### Control of the formation energy of Zr3HfN4 (Cmmm) by the share of N replaced by C

Calculations with optB88-vdW in CP2K are used to find the share of N replaced by C that brings the formation energy of Zr3HfN4 (Cmmm) to −1.860 eV/atom, within 0.050 eV/atom. Calculations are available only at the following settings: 0, 25, 50, 75 and 100 %.

At 0 %, the first run yields −2.080 eV/atom. A value that is too low at an extreme setting leaves one direction open. The search moves to 25 %, which gives −1.864 eV/atom. The result meets the target of −1.860 eV/atom within the tolerance, so no further run is needed. The search took two runs.